# Adjusting share of Si replaced by C to reach a set volume per atom for Si (C2/m)

Runs with r2SCAN in VASP 6.6.1 are used to locate the share of Si replaced by C at which the volume per atom of Si (C2/m) equals 10.552 Å³, within 0.700 Å³. The calculations can be done at 0, 12.5, 50, 75 and 100 % and at no other settings.

Starting at 0 %, the result is 20.903 Å³. The starting setting was the end of the available range, and its value was too high. The search can move in one direction only. Next: 12.5 %, giving 17.825 Å³. A linear estimate gives about 42 %. Run at 50 %, nearest possible: 11.038 Å³. The target was 10.552 Å³, and this result is within tolerance. Done.